**Searching antimony-doped crystals for a target change in volume per atom**

The aim was to find, among 10 antimony-doped crystals, a crystal with a change in volume per atom of 1.58 % within 0.10 %. Calculations used r2SCAN in VASP 6.6.1, one candidate after another.

We list below the distance to the site's neighbours of each candidate. The values come from earlier calculations.

```
candidate	crystal structure	defect	mean distance to neighbours (Å)
SiGe	Pmma	Sb-doped, cell of 32 atoms	2.6067
TiN	rock salt	Sb-doped, cell of 54 atoms	2.1280
Cs2AgBiBr6	Fm-3m	Sb-doped, cell of 40 atoms	2.8072
Ba2TaBiO6	R-3	Sb-doped, cell of 40 atoms	2.3353
Mg2Pb4SeS5	P3m1	Sb-doped, cell of 36 atoms	2.8751
CdCu2SnSe4	I-42m	Sb-doped, cell of 32 atoms	2.6797
SiGe2C3	Cm	Sb-doped, cell of 36 atoms	2.2130
FeSi	CsCl type	Sb-doped, cell of 32 atoms	2.4503
Cd3Hg2SeS4	I-4m2	Sb-doped, cell of 30 atoms	2.6419
MgCu4Sn	F-43m	Sb-doped, cell of 24 atoms	2.9522
```

The choice of candidates followed a trend from earlier results for antimony-doped crystals. In these, the change in volume per atom mostly falls as the distance to the site's neighbours rises.

1. We began with Sb-doped Cs2AgBiBr6, which gives −0.67 %.
2. The result falls short of the target. Sb-doped Ba2TaBiO6, with its smaller distance to the site's neighbours of 2.3353 Å, gives 0.14 %.
3. To raise the result, we chose Sb-doped TiN, whose distance to the site's neighbours is smaller (2.1280 Å). This gives 1.51 %.

The result lies within the tolerance. This crystal is the one sought for a target of 1.58 %, found after three runs.